The target is a Fermi velocity of 13.10 ×10⁵ m/s, with a tolerance of 0.40 ×10⁵ m/s, and the candidates are 9 crystals that contain copper. Their Fermi velocity is calculated one by one with PBEsol in PySCF. Structural relaxation had been carried out with r2SCAN before the properties were calculated. The table below lists the candidates together with their mean atomic mass, which is already known.

| candidate | structure | mean atomic mass (u) |
|---|---|---|
| AlCuPd2 | Heusler | 75.84 |
| CuPd2Ge | Heusler | 87.25 |
| InCuPd2 | Heusler | 97.80 |
| CuPd2Sn | Heusler | 98.77 |
| In3Cu | Cu3Au type | 102.00 |
| Cu2ClF | P4/mmm | 45.38 |
| Ga2Cu | P4/mmm | 67.66 |
| VCu | CsCl type | 57.24 |
| Cu2AgSn | Heusler | 88.42 |

Earlier results suggest a useful rule for crystals that contain copper: where the mean atomic mass is higher, the Fermi velocity is mostly higher as well. The search followed this rule in choosing candidates. The first candidate is Cu2ClF, and its Fermi velocity comes out as 2.02 ×10⁵ m/s. Since the result lies below the target, the next candidate should have a higher mean atomic mass. This is In3Cu, with 102.00 u, and its calculation gives 12.94 ×10⁵ m/s. This crystal therefore meets the target of 13.10 ×10⁵ m/s, and no further candidates need to be examined.